### Looking through films that contain chlorine for the right electron affinity

Among 11 films that contain chlorine, I looked for one with an electron affinity of 3.593 eV, within 0.100 eV, calculating one at a time with PBEsol in VASP 6.6.1. Before these calculations, I relaxed the structures with PBE.

Earlier calculations already give the band gap of every candidate, listed below.

| candidate | crystal structure | film | band gap (eV) |
|---|---|---|---|
| Cs2BrCl(10-10) | R-3m | 5.9 Å | 3.963 |
| AgCl(001) | rock salt | 5.6 Å | 1.292 |
| Li5I3Cl2(110) | – | 11 Å, Cl at the surface | 2.962 |
| Cs2TeCl6(111) | Fm-3m | 6.2 Å | 2.825 |
| CuAgCl2(11-20) | P3m1 | 7.9 Å | 1.300 |
| CsCl(110) | rock salt | 17.5 Å | 4.176 |
| Na3ICl2(11-20) | P-3m1 | 8.5 Å | 3.362 |
| Na5I2Cl3(100) | C2/m | 18.4 Å | 3.450 |
| TiBrCl(100) | P4/nmm | 6.9 Å | 0.414 |
| Rb2TeCl6(111) | Fm-3m | 18.3 Å | 2.650 |
| YClO(100) | P4/nmm | 9.8 Å | 4.234 |

The guide here was a trend from earlier results for films that contain chlorine, in which a larger band gap mostly comes with a smaller electron affinity. CuAgCl2(11-20) came first and gave 4.213 eV. With the result too high, Cs2TeCl6(111) came next because of its larger band gap (2.825 eV). It gave 3.305 eV. Going by a straight line through the last two results, a band gap of about 2.341 eV should hit the target. That made Rb2TeCl6(111), with 2.650 eV, the next choice, and it gave 3.581 eV. That matches the target of 3.593 eV, so the search among the crystals ended here after three runs.